## The electron affinity of sheets that contain bromine compared with a target value

Among 10 sheets that contain bromine, the question is which has an electron affinity of 5.42 eV, within 0.05 eV. To answer it, candidates are calculated in turn with rev-vdW-DF2 in VASP 6.6.1.

Previous calculations provide the mean nearest-neighbour distance of each candidate. They are listed in the table below.

| candidate | form | mean nearest-neighbour distance (Å) |
|---|---|---|
| SnPbBr4 | 2 layers | 3.02 |
| La2GeBr2 | 3 layers | 3.07 |
| AuBr | 3 layers | 2.50 |
| CdPbBr4 | single layer | 2.86 |
| CrBrO | single layer | 2.14 |
| MoBr2O2 | single layer | 2.04 |
| Sn2AsBr | 2 layers | 2.78 |
| Cu2ReBr6 | 2 layers | 2.39 |
| SbBrO | single layer | 2.55 |
| PbBr2 | turned 180°, Br over Pb | 3.06 |

Earlier data on sheets that contain bromine show a tendency that helps here. Those with a larger mean nearest-neighbour distance mostly have a smaller electron affinity, and the next candidate is chosen accordingly. First calculated is PbBr2, and the result is 4.46 eV. Since the result lies below the target, we turn to a crystal with a smaller mean nearest-neighbour distance. This is Cu2ReBr6, at 2.39 Å, and it gives 5.44 eV. That is within the tolerance of the target, and this crystal is the one we wanted.